# A search among crystals that contain indium for a crystal with a given band gap

The task is to find, among 11 crystals that contain indium, a crystal with a band gap of 0.770 eV to within 0.030 eV. Each candidate is calculated in turn with LDA in SIESTA.

Earlier calculations provide the mean nearest-neighbour distance for every candidate, as summarised below.

| candidate | structure | mean nearest-neighbour distance (Å) |
|---|---|---|
| In3AgAs2Se2 | P-4m2 | 2.6062 |
| InSb3Te6 | Cm | 2.9941 |
| ZnInPTe | R3m | 2.4476 |
| In4SbAs3 | Cm | 2.6460 |
| AlIn5As2P4 | Cm | 2.4720 |
| AlGa6InAs8 | Pm | 2.4457 |
| InBi2BrO4 | P4/mmm | 2.3871 |
| CaInAs | P6_3/mmc | 3.0241 |
| Ga4InAs2P3 | R3m | 2.3799 |
| InSb3Te6 | Pm | 2.9974 |
| GaIn3TeSe3 | Cm | 2.6076 |

Previous results for crystals that contain indium suggest that their band gap mostly falls as the mean nearest-neighbour distance rises, being smaller where the mean nearest-neighbour distance is larger. This relation guided which candidates were tried.

For the first candidate, GaIn3TeSe3, the calculation gives 0.190 eV. The value falls short of the target, so the next candidate has a smaller mean nearest-neighbour distance. This is Ga4InAs2P3, with 2.3799 Å, and it gives 0.761 eV. Since this result lies within the tolerance, the crystal is the one sought, and no further candidates were needed.